We determine the share of Fe replaced by Ru at which the lattice parameter c of MnFeAs (P-62m) reaches 3.551 Å to within 0.010 Å, using PBE calculations in GPAW 26.7.0. Runs are available exclusively at 0, 33.3, 66.7 and 100 %, and no intermediate settings were examined.

The search begins at 33.3 %, where the value is 3.462 Å. The value is too low. Since one run alone does not show which way to proceed, a further run is made at 0 %, which yields 3.342 Å. A straight line through the last two runs reaches the target at approximately 58 %. The nearest available setting, 66.7 %, gives 3.553 Å. The search is complete: 66.7 % gives 3.553 Å, meeting the target after three runs.